At which thickness of a hydrogen-capped film with (10-10) faces does the electron affinity of SiGe (wurtzite) come to 3.70 eV, within 0.01 eV? This was determined from optB88-vdW calculations in CP2K. The crystal structures used here had previously been relaxed with PBEsol. Within this study, runs can be made at 6.8, 10.2, 13.6 and 16.9 Å and at no other setting.

At 16.9 Å, the initial calculation yields 3.77 eV. 13.6 Å was tried next, because the first run, made at the end of the range of settings, gave a value that was too high and left candidates on one side only. It gave 3.75 eV.

Because the previous step did not go far enough, the next run was at 10.2 Å. It gives 3.70 eV. Since this result is within the tolerance, no further runs were needed. In total, the search took three runs.